### Screening of films that contain tantalum for a target density of states near the Fermi level

It is to be found which of 16 films that contain tantalum reaches a density of states near the Fermi level of 1.35 states/eV per atom to within 0.04 states/eV per atom. For this, LDA calculations in VASP are run on one candidate at a time. Below, the candidates are listed together with their mean nearest-neighbour distance, known from earlier calculations.

```
candidate       crystal structure                     film  mean nearest-neighbour distance (Å)
TaV2W3(010)                  Cmmm                    4.4 Å                                 2.54
TaWMo(100)                   Fmm2                    6.3 Å                                 2.57
Hf2Ta3(110)                  C2/m                    8.8 Å                                 2.69
TiTaNbMo3(010)               Cmm2                    6.8 Å                                 2.67
Ta3W2N5(11-20)                  –    7 Å, W at the surface                                 2.11
Ta2NbCN2(010)                Amm2                   18.2 Å                                 2.06
Ta2VCN2(010)                 Amm2                   17.8 Å                                 1.96
TaNbAsP(100)                 Imm2                    6.7 Å                                 2.46
Hf7Ta2C9(110)                   –  14 Å, Ta at the surface                                 2.23
Ta2Ni(101)                 I4/mcm                    9.4 Å                                 2.49
TaC(110)              zinc blende                    8.4 Å                                 2.02
Ta2NbAl9(100)                C2/m                    8.5 Å                                 2.67
TaVC2(10-10)                 R-3m                    3.5 Å                                 2.02
TiTaSi4(110)                 F222                    6.2 Å                                 2.43
TaAl2Ni(100)                I-4m2                    7.5 Å                                 2.49
TaNb2CN2(010)                Immm                    4.4 Å                                 2.14
```

Among films that contain tantalum, a larger mean nearest-neighbour distance has mostly been found together with a higher density of states near the Fermi level in earlier results. The choice of the next candidate is guided by this. A first calculation was made for TaNb2CN2(010), giving 0.48 states/eV per atom. To bring the result up, a candidate with a larger mean nearest-neighbour distance is needed. The next calculation is for Hf2Ta3(110), with a mean nearest-neighbour distance of 2.69 Å, and gives 1.32 states/eV per atom. This is the crystal that was looked for, and no further candidates are examined. In total, two runs were required.